We search for the thickness of a film with (110) faces that brings the minimum direct gap of ZnS (zinc blende) to 2.48 eV, allowing 0.01 eV, using PBEsol in VASP. Runs are possible only at 5.7, 9.5, 13.3 and 17 Å, so the answer is limited to these settings.

The search begins at 9.5 Å, which gives 2.40 eV. The result falls short of the target. To find the direction, we run at 5.7 Å and obtain 2.48 eV. With this, the target is met and the search is complete.